We want to find the thickness of a film with (110) faces at which BP (zinc blende) attains a band gap of 0.641 eV, to within 0.020 eV. This is done with a series of calculations using PBE in GPAW. In answering it, we can draw only on calculations at 6.4, 8, 9.6 and 11.3 Å, the settings at which runs are possible.

At 9.6 Å, the initial run gives a value of 0.499 eV. So far the value is below the target. To learn which way to go, we make a second run at 8 Å, and it returns 0.553 eV. Since the value moved toward the target but fell short, we go on to 6.4 Å and obtain 0.635 eV. With this result inside the tolerance, the search stops, having taken three runs in total.

To close this part, the table below summarizes every run in the sequence in which it was carried out.

| thickness (Å) | band gap (eV) |
|---|---|
| 9.6 | 0.499 |
| 8 | 0.553 |
| 6.4 | 0.635 |